Finding a crystal of a chosen density among crystals of space group P4/mmm

Sought: which of 11 crystals of space group P4/mmm has a density of 9.1 g/cm³, within 0.3 g/cm³. The density is calculated with rev-vdW-DF2 in VASP, one candidate at a time. The candidates, with their known mean atomic mass:

```
candidate	mean atomic mass (u)
Mg2ZnO3	27
K2CdCl2F2	43
GaAgO2	52
NiSiF6	25
BaLaC12	30
CaLaC12	23
La2AlCoO6	46
HfNbN2	75
SrLaC12	26
CuSn3O4	60
Ga2PN	46
```

The choice was guided by earlier results for crystals of space group P4/mmm: where the mean atomic mass is higher, the density is mostly higher as well.

The search starts with K2CdCl2F2, for which a density of 2.8 g/cm³ is obtained.

The result is too low, so a crystal with a higher mean atomic mass is taken next: HfNbN2, with 75 u. It gives 11.1 g/cm³.

The result is too high, so a crystal with a lower mean atomic mass is taken next: CuSn3O4, with 60 u. It gives 6.4 g/cm³.

The search ends without a match. From the results so far and the rule of the search, the wanted crystal should have a mean atomic mass between 60 u and 75 u, but none of the untried candidates falls in that range. The closest result was that of HfNbN2, at 11.1 g/cm³.